This section describes a search among 9 crystals of space group R3m that contain sulfur for a band gap of 1.179 eV, allowing 0.060 eV. Candidates are calculated one at a time with PW91 in FLEUR. Before these calculations, the structures were relaxed with a different method, PBEsol.

The mean atomic mass of each candidate is already known and is listed in the table below.

| candidate | mean atomic mass (u) |
|---|---|
| CdHgTeS | 118.16 |
| Cd2SnPb2S5 | 91.82 |
| TaCu3Se3S | 80.07 |
| CdHgSeS | 106.01 |
| ZnCdSeS | 72.21 |
| NbCu3Se3S | 69.06 |
| ZnHgSeS | 94.25 |
| MgZnSeS | 50.18 |
| ZnPbSeS | 95.90 |

We know from earlier results that, within crystals of space group R3m that contain sulfur, a higher mean atomic mass usually comes with a smaller band gap, and we let this guide the choice.

1. For CdHgSeS, the first candidate, the calculation yields 0.000 eV.
2. This is too low, so the next candidate should have a lower mean atomic mass. We take ZnCdSeS, with a mean atomic mass of 72.21 u, and obtain 1.163 eV.

This is close enough to the target of 1.179 eV, so this is the crystal we set out to find.